### Among point defects in crystals that contain selenium, one crystal with the wanted change in volume per atom

Here, 11 point defects in crystals that contain selenium are candidates for a change in volume per atom of 2.43 %, with a tolerance of 0.10 %. Their changes in volume per atom are calculated singly with PBE+D3(BJ), run in VASP 6.6.1, until one fits. The table below lists the candidates together with their distance to the site's neighbours, as obtained in earlier calculations.

\begin{tabular}{lrrr}
\hline
candidate & crystal structure & defect & mean distance to neighbours (Å) \\
\hline
TiSnSeS3 & P3m1 & As-doped, cell of 24 atoms & 2.594 \\
NbWSeS3 & P3m1 & 16.7\% Br & 2.664 \\
Nb4Se3S5 & P3m1 & 6.67\% Cl & 2.549 \\
VSn4Se5S5 & Cm & 10\% Cl & 2.710 \\
In4Se3S & C2/m & 12.5\% Pb & 2.848 \\
HfTiSe4 & P-3m1 & Bi-doped, cell of 24 atoms & 2.930 \\
In2SeS & P3m1 & Cd-doped, cell of 32 atoms & 2.669 \\
HfSeS & P3m1 & Ta-doped, cell of 27 atoms & 2.542 \\
WMoSe2S2 & P-6m2 & 25\% As, +1.5\% biaxial strain in the (0001) plane & 2.579 \\
ZrHf3Se8 & P2/m & P-doped, cell of 24 atoms & 2.551 \\
W4Te3Se5 & P3m1 & 16.7\% I & 2.842 \\
\hline
\end{tabular}

Earlier results for point defects in crystals that contain selenium show that those with a larger distance to the site's neighbours mostly also have a larger change in volume per atom, and this guides the choice among the candidates.

Calculated first, P-doped ZrHf3Se8 has a change in volume per atom of −1.93 %. The last result lies below the target, which points to a crystal with a larger distance to the site's neighbours. In4Se3S with 12.5% Pb, at 2.848 Å, produces 2.37 %. This crystal fulfils the requirement, and no further candidates need to be examined.